## Electron affinity screening of films with (100) faces against a target value

Using VASP 6.6.1 with r2SCAN, the electron affinity is calculated for candidates from 14 films with (100) faces, one at a time, until one reaches 1.3 eV within 0.1 eV. Note on method: the structures were relaxed with PBEsol ahead of, and independently of, the calculations reported here.

The band gap of each candidate is known from earlier calculations and is listed below.

```
candidate,crystal structure,film,band gap (eV)
SiGe(100),I-4m2,"3.9 Å, H-capped",2.25
Al2GaAsP2(100),Imm2,11.7 Å,1.42
SiGeO4(100),Pmn2_1,8.3 Å,1.75
Hf5Se2O8(100),–,"12 Å, Se at the surface",0.62
Bi2SeO2(100),I4/mmm,7.7 Å,1.71
Al3As2P(100),I-4m2,6.0 Å,0.54
Y2TeO2(100),I4/mmm,7.8 Å,1.12
ZnCd4Se2S3(100),Imm2,8.2 Å,2.14
Si3GeSn2(100),Imm2,"8.2 Å, H-capped",1.11
AlIn4As5(100),I-4m2,4.3 Å,1.80
SrHfO3(100),I4/mcm,5.7 Å,4.24
Si3GeC2(100),Imm2,9.6 Å,0.72
Al3AsP2(100),–,"8 Å, As at the surface",1.62
SnSiO4(100),Pmn2_1,8.9 Å,0.97
```

Among films with (100) faces, a larger band gap has mostly gone with a smaller electron affinity in earlier results. This trend is used to choose which candidate to try.

A first calculation, for SiGeO4(100), returns 5.5 eV. This is too high, so a crystal with a larger band gap comes next: SrHfO3(100), whose band gap is 4.24 eV. It gives 1.3 eV. With this the search is complete after two runs: this is the crystal required.